I want to find, among 11 crystals that contain aluminium, one with a longitudinal speed of sound of 4.165 km/s, within 0.100 km/s. I compute the candidates one after another with PET-OMat-S in UPET 0.3.1. For each candidate the mean nearest-neighbour distance is available from earlier calculations and is listed here.

```json
[
  {"candidate": "Al2In2BiP3 (Amm2)", "mean nearest-neighbour distance (Å)": 2.50},
  {"candidate": "AlGaSbN (Pmm2)", "mean nearest-neighbour distance (Å)": 2.15},
  {"candidate": "AlGa2B3N6 (Cm)", "mean nearest-neighbour distance (Å)": 1.65},
  {"candidate": "AlIn2AsP2 (I-4m2)", "mean nearest-neighbour distance (Å)": 2.51},
  {"candidate": "Al2CoNi5 (I4/mmm)", "mean nearest-neighbour distance (Å)": 2.51},
  {"candidate": "TiNb3Al2Ru6 (P-3m1)", "mean nearest-neighbour distance (Å)": 2.68},
  {"candidate": "AlTlSeS (P4/mmm)", "mean nearest-neighbour distance (Å)": 2.80},
  {"candidate": "LaAlAu3Ge (P2/m)", "mean nearest-neighbour distance (Å)": 2.80},
  {"candidate": "AlGa4Sb5 (Imm2)", "mean nearest-neighbour distance (Å)": 2.69},
  {"candidate": "Al8Ge3C3 (C2/m)", "mean nearest-neighbour distance (Å)": 2.12},
  {"candidate": "Al5GaAs5P (Pmm2)", "mean nearest-neighbour distance (Å)": 2.45}
]
```

I guide the choice by a trend seen in earlier results for crystals that contain aluminium: those with a larger mean nearest-neighbour distance mostly have a lower longitudinal speed of sound. I start with Al8Ge3C3. Its longitudinal speed of sound comes out as 6.130 km/s. The last value is too high. I continue with AlIn2AsP2, whose mean nearest-neighbour distance of 2.51 Å is larger, and get 4.962 km/s. Too high. The next candidate has a larger mean nearest-neighbour distance: TiNb3Al2Ru6 (2.68 Å). The result is 6.231 km/s. With TiNb3Al2Ru6, the value moved away from the target. This shows that the mean nearest-neighbour distance is not the only thing that counts. I continue. With the result above the target, I go to a larger mean nearest-neighbour distance and calculate AlTlSeS (2.80 Å). It gives 3.399 km/s. The last value is too low. I continue with AlGa4Sb5, whose mean nearest-neighbour distance of 2.69 Å is smaller, and get 4.127 km/s. This is the crystal sought. The search is complete.